Finding the share of Zn replaced by Cd at which Zn3WN4 (Pmn2_1) reaches a given Debye temperature

In this exercise, the share of Zn replaced by Cd is varied until the Debye temperature of Zn3WN4 (Pmn2_1) equals 363.2 K within 10.0 K. The values are calculated with PET-OMat-S using UPET. The search is restricted to the settings at which runs can be performed, namely 16.7, 66.7, 83.3 and 100 %.

A first calculation at 66.7 % gives a value of 325.0 K. The result lies below the target. To learn in which direction to move, we make a second run at 16.7 % and obtain 389.7 K. The search ends without a suitable setting. The results for 16.7 % and 66.7 %, which are adjacent settings, lie on either side of 363.2 K, yet neither is within the tolerance. Of the two, 16.7 % comes closest, giving 389.7 K. Interpolating linearly between them, one would reach the target at about 37 %.